Problem: which of the 8 crystals of two elements has a volume per atom of 15.2 Å³, to within 0.9 Å³? The volume per atom is calculated with PBE in VASP 6.6.1, one candidate at a time. The table gives the known mean atomic mass of each candidate.

```
candidate   structure  mean atomic mass (u)
AlO2            P-4n2                  19.7
Sn3Br          P6/mmm                 109.0
YbAl3      Cu3Au type                  63.5
Zn4O             R-3m                  55.5
Cd2I3           P-6m2                 121.1
Si3N4              P1                  20.0
TiIn5          I4/mmm                 103.7
B4C3            P-43m                  11.3
```

Among crystals of two elements, a higher mean atomic mass has mostly gone with a larger volume per atom in earlier results, and we use this to choose.

Starting with Si3N4, the calculated volume per atom is 10.7 Å³. Too low, so Zn4O is tried next, with its higher mean atomic mass of 55.5 u. Result: 13.6 Å³. Linearly, the target corresponds to a mean atomic mass of about 75.1 u. Among the remaining crystals, YbAl3, with 63.5 u, is nearest. It gives 18.9 Å³. Hence the search for the target of 15.2 Å³ ends after three runs with no match. Both the guiding rule and the results obtained call for a mean atomic mass between 55.5 u and 63.5 u, and none of the candidates still untried meets this. The nearest was Zn4O's value of 13.6 Å³.